We have 10 crystals of space group P4/mmm to choose from. We want one with a heat capacity at 300 K of 22.2 J/(K·mol of atoms), give or take 0.3 J/(K·mol of atoms). Each candidate is calculated in turn with PBEsol in Quantum ESPRESSO 7.5. Earlier calculations give the mean nearest-neighbour distance of each candidate. Here they are.

| candidate | mean nearest-neighbour distance (Å) |
|---|---|
| LiCu | 2.50 |
| PtWMo2 | 2.77 |
| Sr2TeS | 3.16 |
| TaAu | 2.87 |
| TiVC2 | 2.10 |
| TiTaC2 | 2.18 |
| CuRu | 2.54 |
| VRh | 2.63 |
| TiNbC2 | 2.19 |
| NbAlRu2 | 2.64 |

Earlier results for crystals of space group P4/mmm show that those with a larger mean nearest-neighbour distance mostly have a higher heat capacity at 300 K. We use this to guide the choice.

The first candidate is TaAu. Its heat capacity at 300 K comes out as 25.3 J/(K·mol of atoms). This is too high, so we go to a crystal with a smaller mean nearest-neighbour distance. That is CuRu, with 2.54 Å. Its result is 25.0 J/(K·mol of atoms). We are above the target. So we look for a smaller mean nearest-neighbour distance. TiNbC2, at 2.19 Å, gives 18.0 J/(K·mol of atoms). A linear estimate through the last two points gives a mean nearest-neighbour distance of about 2.40 Å. Among the remaining crystals, LiCu is nearest (2.50 Å). We get 22.6 J/(K·mol of atoms). So far the results point to a window. The wanted crystal should have its mean nearest-neighbour distance between 2.19 Å and 2.50 Å. That follows from the data and from the rule we searched by. But no untried candidate sits in that window, so the search closes empty. Closest so far: LiCu, with 22.6 J/(K·mol of atoms).